# Dependence of the mean nearest-neighbour distance of Li3Hg (Fm-3m) on biaxial strain in the (110) plane

The target is a mean nearest-neighbour distance of 2.8436 Å for Li3Hg (Fm-3m), within 0.0007 Å. The corresponding biaxial strain in the (110) plane is located by a sequence of MACE-MPA-0 calculations in MACE. Only the settings -0.8, 0, +0.8 and +1.6 % are accessible to the calculations.

Starting at 0 %, the calculation returns 2.8416 Å. The current value is too low. It is known that stretching a crystal usually moves its atoms apart. The search therefore moves to +1.6 %, which yields 2.8450 Å. The straight line through the two most recent results meets the target at roughly +0.94 %. At +0.8 %, the nearest setting that can be used, the calculation gives 2.8433 Å. Since this is within the tolerance, the search terminates here, having required three runs.